For WS2 (P6_3/mmc), we look for the share of S replaced by Te at which the lattice parameter a comes to 3.37 Å, allowing 0.02 Å either way. We use r2SCAN+rVV10 in the unnamed plane-wave code for each calculation. One practical point before we go on: calculations can be done only at 0, 37.5, 62.5, 75 and 100 %.

Our first run is at 75 %. It gives 3.43 Å. The result is too high, but a single run does not show which way to move. A second run at 62.5 % gives 3.37 Å. So the answer is 62.5 %, where the value is 3.37 Å. That took two runs in all.